We want the biaxial strain in the (0001) plane at which Si7Sn (P3m1) has a volume per atom of 22.3 Å³, give or take 0.1 Å³. The runs below use PBEsol in VASP 6.6.1. You can't pick an arbitrary value here. Runs are possible only at -2, -1, 0, +1 and +2 %.

Starting at 0 %, the run gives 21.6 Å³.

At this point the result is too low. The physics helps here: stretching a crystal usually gives it more volume. So +2 % is the sensible next step, and it returns 22.3 Å³. That meets the target within the tolerance, and the search ends here.